The objective is a volume per atom of 24.08 Å³ for Tl3AsSe2S (Cm), to within 0.20 Å³, by adjusting the pressure. Each run is a PBEsol calculation in VASP. Calculations are available only at the following settings: 0, 2, 4 and 8 GPa.

The first run, at 2 GPa, gives 25.36 Å³. At this stage the result is too high. It is known that pressure lowers the volume per atom. The search therefore moves to 8 GPa, where the value is 22.60 Å³.

Using a linear estimate from the last two runs, the target lies at about 4.8 GPa. The nearest available setting, 4 GPa, gives 24.21 Å³. The result is close enough to the target, and the search stops after three runs.